# Selecting from sheets that contain niobium by work function

This search identifies, among 15 sheets that contain niobium, a crystal whose work function equals 6.06 eV within 0.06 eV, calculating one candidate at a time (PBE+D3(BJ), VASP).

Each candidate's mean nearest-neighbour distance, taken from earlier calculations, is listed in the table.

```json
[
  {"candidate": "NbWSeS3", "form": "2 layers", "mean nearest-neighbour distance (Å)": 2.44},
  {"candidate": "NbCrS4", "form": "2 layers", "mean nearest-neighbour distance (Å)": 2.34},
  {"candidate": "NbS2", "form": "parallel, S over S", "mean nearest-neighbour distance (Å)": 2.47},
  {"candidate": "Nb2WMoS8", "form": "2 layers", "mean nearest-neighbour distance (Å)": 2.42},
  {"candidate": "Nb3Se2S4", "form": "single layer", "mean nearest-neighbour distance (Å)": 2.50},
  {"candidate": "ScNbTe2Se2", "form": "single layer", "mean nearest-neighbour distance (Å)": 2.68},
  {"candidate": "NbIN", "form": "parallel, I over Nb", "mean nearest-neighbour distance (Å)": 2.35},
  {"candidate": "NbO2", "form": "4 layers", "mean nearest-neighbour distance (Å)": 2.08},
  {"candidate": "TaNbS2O2", "form": "2 layers", "mean nearest-neighbour distance (Å)": 2.19},
  {"candidate": "HfNbSe4", "form": "3 layers", "mean nearest-neighbour distance (Å)": 2.62},
  {"candidate": "Nb2SnS6", "form": "2 layers", "mean nearest-neighbour distance (Å)": 2.50},
  {"candidate": "NbMoS4", "form": "single layer", "mean nearest-neighbour distance (Å)": 2.42},
  {"candidate": "ZrHfNbTe6", "form": "2 layers", "mean nearest-neighbour distance (Å)": 2.84},
  {"candidate": "NbSeS", "form": "4 layers", "mean nearest-neighbour distance (Å)": 2.51},
  {"candidate": "NbW3S8", "form": "single layer", "mean nearest-neighbour distance (Å)": 2.41}
]
```

The choice is guided by earlier results for sheets that contain niobium: those with a larger mean nearest-neighbour distance mostly have a smaller work function. The calculation begins with NbO2 and yields 7.08 eV. This is too high, so a crystal with a larger mean nearest-neighbour distance follows: NbIN (2.35 Å), giving 3.65 eV. Joining the last two results by a straight line gives a mean nearest-neighbour distance of about 2.16 Å for the target. TaNbS2O2, with 2.19 Å, is nearest and gives 6.08 eV. This is the crystal sought, found after three runs.